Here we search 14 crystals that contain sulfur for a minimum direct gap of 2.661 eV. The tolerance is 0.100 eV. We calculate one candidate after the other with r2SCAN in GPAW 26.7.0.

Earlier calculations give the formation energy of each candidate. Here they are.

```
candidate	structure	formation energy (eV/atom)
Ba2SO	P4/mmm	-2.3428
Rb4TeS	R-3m	-1.2018
Pb10SeS9	C2/m	-0.6831
Na2SrSiS4	I-42m	-1.4973
GaCuSeS	P-4	-0.6453
Zn3Se2S	Cmc2_1	-0.8979
Zn3CdSe3S	R3m	-0.8409
AlInCdTe2S2	C2	-0.7496
Li5PS4Cl2	Amm2	-1.4008
Ta3VS10	Amm2	-0.7423
Cd4Hg2Te4SeS	C2	-0.4769
ZrSnSe2S2	Cm	-1.0273
Zn6TeSeS4	P3m1	-0.8609
Cu2HgSiS4	Pmn2_1	-0.5153
```

To choose, we use what earlier results show for crystals that contain sulfur. Those with a higher formation energy mostly have a smaller minimum direct gap.

Our first calculation is for Cd4Hg2Te4SeS. It gives 0.506 eV.

We are below the target. So we look for a lower formation energy. Na2SrSiS4, at −1.4973 eV/atom, gives 3.556 eV.

A linear estimate through the last two points gives a formation energy of about −1.1979 eV/atom. Among the remaining crystals, Rb4TeS is nearest (−1.2018 eV/atom). We get 2.256 eV.

The linear estimate from the last two results is a formation energy of about −1.2939 eV/atom. Li5PS4Cl2, at −1.4008 eV/atom, is the nearest one left. Its result is 3.182 eV.

So far the results point to a window. The wanted crystal should have its formation energy between −1.4008 eV/atom and −1.2018 eV/atom. That follows from the data and from the rule we searched by. But no untried candidate sits in that window, so the search closes empty. Closest so far: Rb4TeS, with 2.256 eV.